# Finding a given density of states near the Fermi level among films that contain tungsten

I looked for a crystal among 14 films that contain tungsten with a density of states near the Fermi level of 0.405 states/eV per atom within 0.020 states/eV per atom, calculating one candidate at a time with PBE in VASP.

Earlier calculations already give the mean nearest-neighbour distance of every candidate. They are listed below.

```
candidate,crystal structure,film,mean nearest-neighbour distance (Å)
ZrWC(11-20),P3m1,6.3 Å,2.11
WSi2(001),I4/mmm,11.8 Å,2.57
W3Si5Ge(010),Fmm2,20.7 Å,2.57
W2MoSi6(100),C2/m,7.9 Å,2.55
WMo2(010),Fmmm,11.2 Å,2.68
WMo(100),Cmmm,7.9 Å,2.67
Zr3Ru2WSi3(010),Amm2,17.8 Å,2.58
WSiC2(11-20),R3m,7.8 Å,1.90
HfWO4(100),Cmmm,10.2 Å,1.98
W2Mo(001),–,"14 Å, W at the surface",2.68
MgW(100),Cmmm,10.1 Å,2.69
HfWC(11-20),P3m1,4.7 Å,2.10
WMoSi4(100),C2/m,8.1 Å,2.56
CrW4(0001),R-3m,9.0 Å,2.57
```

In earlier results for films that contain tungsten, the density of states near the Fermi level was mostly higher where the mean nearest-neighbour distance was larger. I took this as the guide for the search. First candidate: W2Mo(001), giving 0.797 states/eV per atom. Since the value is too high, the next choice is ZrWC(11-20), whose mean nearest-neighbour distance is smaller at 2.11 Å. The result is 0.661 states/eV per atom. Too high. I moved to a smaller mean nearest-neighbour distance with WSiC2(11-20) (1.90 Å), which gives 0.414 states/eV per atom. That meets the target of 0.405 states/eV per atom, and the search stops after three runs.